Runs in tblite with GFN1-xTB are used to find the pressure at which the volume per atom of WS2 (P6_3/mmc) comes to 16.358 Å³, to within 0.040 Å³. Calculations are limited to 0, 1, 2 and 3 GPa.

Starting at 1 GPa, the value comes out at 16.797 Å³. 3 GPa is tried next because the value so far is too high and pressure lowers the volume per atom. The result is 16.332 Å³. The result is within the tolerance. The search is complete after two runs. Exactly 16.358 Å³ would lie at roughly 2.89 GPa, by interpolation between runs.